## Which biaxial strain in the (001) plane gives Ba2HfRuO6 (P4/mmm) the right net spin moment per atom

We want to find the biaxial strain in the (001) plane at which Ba2HfRuO6 (P4/mmm) has a net spin moment per atom of 0.106 μB, give or take 0.004 μB. To get there, we run PBEsol in GPAW 26.7.0. The runs are limited to -1.6, -0.8, 0, +0.8 and +1.6 %, with nothing in between.

Starting at 0 %, we get 0.138 μB. That's too high, and from one run we can't tell which way to go, so we try -1.6 %. It gives 0.107 μB. So we're within the tolerance, and that ends the search.